Dependence of the density of SiC (P3m1) on strain along [1-100] under uniaxial stress

For SiC (P3m1), the strain along [1-100] under uniaxial stress is sought that gives a density of 3.237 g/cm³, with a tolerance of 0.004 g/cm³. All runs use LDA in GPAW. The available settings are limited to -2, -1, 0, +1 and +2 %, and each run uses one of these.

Run 1, at 0 %, gives 3.262 g/cm³.

At this stage the result is too high, and stretching a crystal usually lowers its density. Setting +1 % is therefore run next. It gives 3.240 g/cm³.

With 3.240 g/cm³, the run at +1 % satisfies the target, so the search stops here after two runs.